This search looks for the pressure that brings the Fermi velocity of Al (fcc) to 14.91 ×10⁵ m/s, to within 0.01 ×10⁵ m/s, using PBEsol in PySCF. All values refer to crystal structures that were relaxed beforehand with r2SCAN. Runs are available at 0, 3, 6 and 9 GPa and at no other settings.

The first run, at 0 GPa, gives 15.03 ×10⁵ m/s.

The search began at the edge of the range, where the result turned out too high. That narrowed the options to settings on one side only, and the following run, with 3 GPa, gives 14.91 ×10⁵ m/s.

This is within the tolerance of the target value, so no further runs are needed.